The question for this entry: at which biaxial strain in the (110) plane does the minimum direct gap of LiZnN (half-Heusler) reach 0.96 eV, within 0.02 eV? We answer it with r2SCAN+D3(BJ) calculations in GPAW 26.7.0. The crystal structures were relaxed beforehand with PBEsol, not with the method used for these values. Only -0.8, 0, +0.8 and +1.6 % are available as settings for a run.

The first run, at 0 %, gives 1.09 eV. We are above the target and do not yet know which way to move. So the next run is at +1.6 %, which gives 0.92 eV. Since the results at 0 % and +1.6 % bracket the target, we pick +0.8 %, which lies between them, and get 1.01 eV. We stop here with no setting that works. The results for +0.8 % and +1.6 % lie on either side of 0.96 eV, and these two settings are next to each other, so there is nothing in between to try. Neither is within the tolerance. The closest is +1.6 %, giving 0.92 eV, and a straight line between the two results crosses the target at about +1.24 %.